### Finding a target ionisation energy within films with (11-20) faces that contain oxygen

Here I try to find, out of 16 films with (11-20) faces that contain oxygen, one whose ionisation energy is 7.489 eV within 0.200 eV. Each candidate is calculated separately with r2SCAN in VASP. For each candidate, the mean nearest-neighbour distance is available from earlier calculations:

```
candidate        crystal structure    film  mean nearest-neighbour distance (Å)
GaSiO3(11-20)                P-31m   7.0 Å                                1.748
SrGeTeO6(11-20)               P312  10.2 Å                                1.927
LaCuO2(11-20)                 R-3m   3.9 Å                                1.896
KIO3(11-20)                    R3m   9.2 Å                                2.012
BaSrO2(11-20)                P-6m2   3.6 Å                                2.420
Al2O3(11-20)                   R3m   4.5 Å                                1.763
ScInO3(11-20)                 P3m1  11.8 Å                                2.080
NaSbO3(11-20)                  R-3   5.3 Å                                1.987
NaLaO2(11-20)                 R-3m   5.4 Å                                2.325
TiSbO3(11-20)                  R3m   5.6 Å                                1.909
PbSbAsO6(11-20)               P312   7.8 Å                                1.889
LaLuO3(11-20)                 P3m1   5.6 Å                                2.180
YAlO3(11-20)                  R-3c   5.3 Å                                1.911
MgSiO3(11-20)                  R3c   7.3 Å                                1.722
GaInO3(11-20)                  R3c   7.9 Å                                1.940
ZnCdO2(11-20)                  R3m   5.1 Å                                1.951
```

For films with (11-20) faces that contain oxygen, a larger mean nearest-neighbour distance has mostly gone with a lower ionisation energy in earlier results, and this guided my choice. My first calculation is for ScInO3(11-20) and gives 5.351 eV. The last result falls short, so I turn to PbSbAsO6(11-20), whose mean nearest-neighbour distance of 1.889 Å is smaller. This gives 7.489 eV. This crystal meets the target of 7.489 eV, which ends the search.